The aim is to find, among 17 crystals of space group R3m that contain arsenic, one with a minimum direct gap of 0.63 eV to within 0.09 eV. Candidates are calculated one after another using r2SCAN in VASP. Before these calculations, all structures had been relaxed using PBE.

Listed below is the mean atomic mass of each candidate, known before the search.

```json
[
  {"candidate": "AlGa4As5", "mean atomic mass (u)": 68.05},
  {"candidate": "Al5As4P", "mean atomic mass (u)": 46.56},
  {"candidate": "AlInSbAs", "mean atomic mass (u)": 84.62},
  {"candidate": "AlIn4As4P", "mean atomic mass (u)": 81.69},
  {"candidate": "Al4AsP3", "mean atomic mass (u)": 34.47},
  {"candidate": "Al4GaSbAs4", "mean atomic mass (u)": 59.91},
  {"candidate": "Al4InSb4As", "mean atomic mass (u)": 78.47},
  {"candidate": "Ga7As3P4", "mean atomic mass (u)": 59.77},
  {"candidate": "Al4AsP2N", "mean atomic mass (u)": 32.35},
  {"candidate": "Al6GaAs7", "mean atomic mass (u)": 54.00},
  {"candidate": "Al3Ga2SbAs4", "mean atomic mass (u)": 64.18},
  {"candidate": "Ga2In3AsP4", "mean atomic mass (u)": 68.27},
  {"candidate": "AlGaSbAs", "mean atomic mass (u)": 73.35},
  {"candidate": "Ga5As3P2", "mean atomic mass (u)": 63.53},
  {"candidate": "AlBAs2", "mean atomic mass (u)": 46.91},
  {"candidate": "Al2Ga5As5P2", "mean atomic mass (u)": 59.94},
  {"candidate": "Al3Ga2As3P2", "mean atomic mass (u)": 50.71}
]
```

Among crystals of space group R3m that contain arsenic, a higher mean atomic mass has mostly gone with a smaller minimum direct gap in earlier results. The choice of candidate follows this. As a starting point, AlInSbAs is calculated, giving a minimum direct gap of 0.28 eV. Since the result falls short of the target, the next candidate is Al4InSb4As, with a lower mean atomic mass of 78.47 u. Its result is 0.15 eV. For Al4InSb4As, the result departs from the target instead of approaching it, so the mean atomic mass alone does not decide the outcome. The search goes on. Because the last result is too low, Ga2In3AsP4 is chosen next for its lower mean atomic mass, 68.27 u. It yields 0.73 eV. This is too high, so a crystal with a higher mean atomic mass comes next: AlGaSbAs, whose mean atomic mass is 73.35 u. It gives 0.67 eV. With this value inside the tolerance, the search is complete after four runs.